For SiC (zinc blende), the aim is to locate the share of Si replaced by Ge at which the shear modulus equals 159.86 GPa within 2.00 GPa. The runs below were done with r2SCAN in VASP 6.6.1. For this question the available runs cover 0, 25, 50, 75 and 100 % only.

Starting at 50 %, the calculation gives 179.11 GPa.

That is above the target, but one run alone does not reveal the direction to take. A second run at 75 % yields 168.40 GPa.

Taking a straight line through the previous two runs, the target falls at about 95 %, and the closest setting that can be used, 100 %, produces 159.13 GPa.

The value is close enough to the target of 159.86 GPa, which ends the search after three runs.